We look for the strain along [100] under uniaxial stress at which Ba2LaNbO6 (C2/m) has a transverse strain of 0.7 %, within 0.1 %, and run PBEsol calculations in the unnamed plane-wave code to find it. We pick the answer from -2, -1, +1 and +2 %, because those are the only settings we can run.

We start at -1 % and get 0.3 %.
The current value is too low. Physics tells us that a crystal that is stretched in one direction usually shrinks across it. On that basis we pick -2 % next and get 0.6 %.
The result falls within the tolerance, and we stop after two runs.